Target: a density of 10.72 g/cm³, with a tolerance of 0.30 g/cm³. Candidates: 13 crystals that contain cobalt. Each is calculated in turn with SevenNet-l3i5 in SevenNet. Here are the candidates with their known mean atomic masses:

```
candidate    structure  mean atomic mass (u)
CoNi2AuSi4          Pm                  60.7
CoNi2W           F-43m                  90.0
MnFe2Co5Pt4       Pmmm                 103.5
MgCo6Si6        P6/mmm                  42.0
Co3Pd            P-6m2                  70.8
CoNi2SO6            R3                  30.4
Ta3Co3SiGe2      P-62m                  99.2
CoNi4Ru3          P2/m                  74.6
InCoNi            P3m1                  77.5
KNaCo4Se4         C2/m                  61.4
CoNiSi4           Pmmn                  38.3
CoRh              Imma                  80.9
MnCoNi3Pd3       P-4m2                  76.2
```

We choose candidates with one rule in mind: in earlier results for crystals that contain cobalt, those with a higher mean atomic mass mostly had a higher density.

1. First up is CoNi4Ru3, which gives 10.33 g/cm³.
2. The result is below the target, which points to a crystal with a higher mean atomic mass. For InCoNi, with a mean atomic mass of 77.5 u, the value obtained is 9.14 g/cm³.
3. InCoNi does not follow the rule of thumb: its result lies further from the target. Other things besides the mean atomic mass matter, and the search continues. Because the result is too low, CoNi2W is calculated next. Its mean atomic mass of 90.0 u is higher, and it yields 12.42 g/cm³.
4. A straight line through the last two results puts the target at a mean atomic mass of about 83.5 u. Of the remaining candidates, CoRh comes closest, with 80.9 u, and gives 10.75 g/cm³.

The result is close enough to 10.72 g/cm³, so we have found the crystal we were after.